The question is at which biaxial strain in the (001) plane the in-plane stress of ZrSiGe2O8 (C2) comes to -0.3 GPa, within 0.1 GPa. The runs use PBEsol in VASP. Only the settings -3, -1.5, +1.5 and +3 % can be computed.

The search starts at -3 %. The result is -0.6 GPa. The value so far is too low. Since more stretching needs more tensile stress, the next setting is -1.5 %. It gives -0.3 GPa. This is close enough. The search stops.